## Adjustment of pressure to reach a set density for PbTiO3 (cubic perovskite)

This search determined the pressure at which the density of PbTiO3 (cubic perovskite) equalled 8.496 g/cm³ within 0.020 g/cm³, using MACE-MPA-0 in MACE. Calculations could be carried out only at 0, 3, 6 and 12 GPa.

The search began at 0 GPa, where the calculation gave 8.013 g/cm³. It was known that pressure raises the density. As the value was too low, 6 GPa was chosen next, and it gave 8.270 g/cm³.

A linear estimate from the last two runs gave about 11.3 GPa, and the calculation was therefore made at 12 GPa, the nearest setting, yielding 8.500 g/cm³. With this value inside the tolerance, the search was complete after three runs.